At which thickness of a film with (010) faces does the band gap of Zn4SeS3 (Cm) reach 2.16 eV, within 0.03 eV? We answer this with PBE calculations in GPAW 26.7.0. For this question, the workflow performs runs at 3.9, 5.9, 7.8 and 9.8 Å and at no intermediate setting.

The first run, at 5.9 Å, gives 2.28 eV. This is too high, and one run does not show which way to move, so the second run goes to 7.8 Å. It gives 2.26 eV. The result moves toward the target but falls short, so we continue to 9.8 Å and obtain 2.16 eV. The target of 2.16 eV is met within the tolerance, so no further run is needed.